We want to know at what share of Mo replaced by Ta the Young's modulus of Mo (bcc) comes to 208.55 GPa, give or take 7.00 GPa. To find out, we run EAM in LAMMPS. Runs can only be done at the following settings: 0, 25, 50, 75 and 100 %.

At 100 %, our first calculation gives 182.95 GPa. The first run used the setting at one end of the range, and its result was too low. That leaves only the settings on one side, so the next run uses 50 %, which gives 229.56 GPa. A linear estimate from the last two runs points to about 73 %. We take 75 %, the closest available setting, and get 204.28 GPa. That is close enough to 208.55 GPa, and the search ends after three runs.